**Biaxial strain in the (0001) plane required for a given in-plane stress in CdPSe3 (R-3)**

The biaxial strain in the (0001) plane giving an in-plane stress of −2.077 GPa ± 0.200 GPa for CdPSe3 (R-3) is sought. Runs are made with rev-vdW-DF2 in Quantum ESPRESSO 7.5. Calculations can be carried out at -2, -1, +1 and +2 % and at no other settings.

At +2 %, 1.828 GPa is obtained. Because more stretching needs more tensile stress, and the value obtained so far is too high, the search was moved to +1 %. This run gave 0.955 GPa. The last two runs, joined by a straight line, put the target near −2.5 %. At −2 %, the nearest available setting, −2.140 GPa is obtained. The value is within the tolerance, and the search was stopped here, after three runs.